The question here is at which share of Si replaced by W the volume per atom of SiC (zinc blende) reaches 10.4 Å³, within 0.1 Å³. I answer it with calculations using PBEsol in VASP. The calculations can be set up at 0, 25, 50, 75 and 100 %, and at no other settings.

First run: at 25 %, the value is 11.2 Å³. The result lies above the target, and the direction is not yet known. A run at 50 % gives 11.7 Å³. The direction was wrong. On the other side, at 0 %, the value is 10.4 Å³. This meets the target of 10.4 Å³ within the tolerance, which ends the search.

The runs described so far are listed below in the order in which they were done.

\begin{tabular}{lr}
\hline
share replaced (\%) & volume per atom (Å³) \\
\hline
25 & 11.2 \\
50 & 11.7 \\
0 & 10.4 \\
\hline
\end{tabular}